Which of 8 films with (10-10) faces that contain selenium had an ionisation energy of 5.416 eV, within 0.020 eV? The ionisation energy was calculated for one candidate at a time with PBEsol in Quantum ESPRESSO.

Earlier calculations had already given the band gap of each candidate, as listed below.

| candidate | crystal structure | film | band gap (eV) |
|---|---|---|---|
| Pb3SeS2(10-10) | P-3m1 | 7.3 Å | 0.937 |
| Pb6SeS5(10-10) | P-3m1 | 10.9 Å | 0.737 |
| ZnSe(10-10) | – | 14 Å, Se at the surface | 1.596 |
| Cd3Te2Se(10-10) | – | 12 Å, Se at the surface | 1.117 |
| Cd4Se3S(10-10) | – | 15 Å, S at the surface | 1.036 |
| HgSe(10-10) | P3_121 | 6.1 Å | 0.753 |
| Zn2SeS(10-10) | P6_3mc | 10.1 Å | 1.595 |
| Zn3Te2Se(10-10) | – | 11 Å, Se at the surface | 1.516 |

Among films with (10-10) faces that contain selenium, a larger band gap had mostly gone together with a higher ionisation energy in earlier results. The search made use of this.

Zn2SeS(10-10) was calculated first. Its ionisation energy came to 5.526 eV. Too high, and the search moved to a smaller band gap, choosing Zn3Te2Se(10-10) (1.516 eV), which gave 5.425 eV. That was close enough to 5.416 eV, so this crystal was the one the search had been looking for. It took two runs.